## Tuning the minimum direct gap of ZnTe (zinc blende) by biaxial strain in the (001) plane

At which biaxial strain in the (001) plane does the minimum direct gap of ZnTe (zinc blende) reach 0.863 eV, within 0.010 eV? This was determined by BLYP+D3 calculations in SIESTA. The setting may take the values -1.2, 0, +1.2 and +2.4 % and no others.

Starting at 0 %, the calculation returns 1.061 eV. A second run at +1.2 % is needed to find the direction, since the value so far is too high. It returns 0.958 eV. From a linear estimate based on the last two runs, about +2.3 % is expected to give the target. The calculation is therefore run at +2.4 % and returns 0.862 eV. This value meets the target within the tolerance, and the search is therefore complete.